I search for the biaxial strain in the (110) plane that gives NaCl (rock salt) a volume per atom of 22.29 Å³, within 0.05 Å³. The runs use PET-MAD-S 1.6 in UPET. Keep in mind that the setup allows -1.2, 0, +1.2 and +2.4 % and nothing else.

Starting at 0 %, I get a value of 21.98 Å³. At this point the result is too low, and stretching a crystal usually gives it more volume. That points to +1.2 %, and the run there gives 22.32 Å³. This meets the target 22.29 Å³ within the tolerance, so no further runs are needed. By interpolation between the runs, the value would be exactly 22.29 Å³ at about +1.09 %.